Picking one of the crystals of three elements by its minimum direct gap

Among 9 crystals of three elements, which one comes to a minimum direct gap of 2.0 eV, within 0.1 eV? To find out, PBEsol calculations are run in Quantum ESPRESSO 7.5, one crystal at a time.

Here are the formation energies of all candidates, taken from earlier calculations.

| candidate | structure | formation energy (eV/atom) |
|---|---|---|
| Ta2Sn2O7 | Fd-3m | -2.2835 |
| Al4InSb5 | Cm | -0.1128 |
| AlInO3 | Cc | -2.2384 |
| AgSbS2 | R-3 | -0.1800 |
| Ti3SiO8 | P2/m | -3.0183 |
| ScAlN2 | P4/nmm | -1.6473 |
| Li2CuBr3 | P-3m1 | -1.1660 |
| Ca5Se4S | Immm | -2.0783 |
| YAsO3 | R3m | -2.4427 |

Among crystals of three elements, a higher formation energy has mostly gone with a smaller minimum direct gap in earlier results. The search uses this to pick candidates.

Candidate 1 is AgSbS2. The calculation gives 0.8 eV. The result is too low. We move to a crystal with a lower formation energy, Li2CuBr3 (-1.1660 eV/atom), which gives 2.0 eV. This crystal is the one that was looked for, so the search stops here.